### Minimum direct gap of K3Bi (P6_3/mmc) as a function of pressure

At which pressure does the minimum direct gap of K3Bi (P6_3/mmc) reach 0.797 eV, within 0.020 eV? Calculations with r2SCAN in VASP 6.6.1 answer this. Runs are available only at 0, 1, 2 and 4 GPa.

The first run, at 2 GPa, gives 0.655 eV. With the result too low and only one run so far, a second is made at 4 GPa: 0.791 eV. The value is close enough to the target, so no further run is needed. The search took two runs.